Among 15 crystals of space group Cmmm, we seek one with a maximum zone-centre phonon frequency without LO shift of 236.7 cm⁻¹ to within 20.0 cm⁻¹, calculating the maximum zone-centre phonon frequency without LO shift with PET-OMat-S in UPET for one candidate at a time. Earlier calculations provide the volume per atom for every candidate, as summarised in the following table.

```
candidate    volume per atom (Å³)
ZrTa                         20.2
Hf3Nb2WN6                    11.2
CoCu                         11.4
TaNb3P4                      16.4
Fe4Co5Pt                     12.0
TiFe3Co2                     12.0
HfNbO4                       12.6
Al8Ni5Cu2Rh                  12.5
ZrSiO4                       10.5
MgSc2V2Cd                    19.8
CoPd3Si8                     15.3
HfVSe4                       23.8
Cu3Ru                        12.5
YNiPb3                       26.6
BaCd3O4                      18.9
```

Among crystals of space group Cmmm, previous calculations show that a larger volume per atom generally accompanies a lower maximum zone-centre phonon frequency without LO shift. The selection is informed by this correlation.

We begin with HfNbO4, for which the maximum zone-centre phonon frequency without LO shift is 747.5 cm⁻¹.

With the value too high, a larger volume per atom is sought, and YNiPb3 (26.6 Å³) is selected. It returns 229.8 cm⁻¹.

This crystal therefore meets the criterion of 236.7 cm⁻¹, and the search concludes after two runs.